Which of 12 sheets that contain selenium has an ionisation energy of 5.238 eV, within 0.040 eV? The ionisation energy is calculated with PBE in the unnamed plane-wave code, one candidate at a time. For each candidate, previous calculations provide the mean nearest-neighbour distance, as shown below.

| candidate | mean nearest-neighbour distance (Å) |
|---|---|
| InBiTe2Se | 2.92 |
| Hf4PtSe2S8 | 2.53 |
| GeSeS | 2.48 |
| ScInTe2Se | 2.73 |
| BiSbTe2Se | 2.99 |
| TiW2Se5S | 2.50 |
| ScSbTe2Se | 2.78 |
| AgBiP2Se6 | 2.35 |
| ZrSnSe2S2 | 2.63 |
| Sc2Sb2Te3SeS2 | 2.71 |
| ZrSeS | 2.62 |
| Ti3Se5S | 2.52 |

The choice is guided by earlier results for sheets that contain selenium: in these, a larger mean nearest-neighbour distance mostly accompanies a lower ionisation energy.

The first candidate is Hf4PtSe2S8, whose ionisation energy comes out as 5.913 eV. As the value is above the target, InBiTe2Se is tried next, having a larger mean nearest-neighbour distance (2.92 Å). It yields 5.370 eV. Since the result is too high, BiSbTe2Se is chosen next for its larger mean nearest-neighbour distance of 2.99 Å. The result is 5.203 eV. This crystal is the one sought, and the search ends here.